**Films that contain mercury: looking for a chosen band gap**

Among 10 films that contain mercury, we want one whose band gap comes to 1.86 eV, within 0.05 eV. Calculations run one candidate at a time with PBEsol in the unnamed code.

The table below lists the mean nearest-neighbour distance for each candidate, taken from earlier calculations.

```
candidate         crystal structure                     film  mean nearest-neighbour distance (Å)
ZnCdHg4Se6(010)                  Cm                   19.2 Å                               2.5489
MgHgS2(010)                      Cm                    6.2 Å                               2.4196
Cd3Hg2SeS4(100)               I-4m2                    8.3 Å                               2.4849
Zn3Hg2S5(11-20)                 R3m                    7.8 Å                               2.3256
InHgPSe(11-20)                  R3m                    6.3 Å                               2.5146
ZnHgTeSe(11-20)                 R3m                    8.6 Å                               2.5008
MgZnHgTe3(100)                 Imm2                    8.9 Å                               2.6804
Hg5Te3Se2(110)                    –  12 Å, Se at the surface                               2.7052
Mg2CdHg3(001)                     –  14 Å, Cd at the surface                               2.9554
MgZn2Hg2Te5(100)              I-4m2                    4.5 Å                               2.6403
```

Earlier results for films that contain mercury show that those with a larger mean nearest-neighbour distance mostly have a smaller band gap, which helps choose where to look next.

We start with Mg2CdHg3(001), which gives a band gap of 0.00 eV.

Below the target. MgHgS2(010) has a smaller mean nearest-neighbour distance, 2.4196 Å, and gives 1.86 eV.

That matches the target of 1.86 eV, and the search ends after two runs.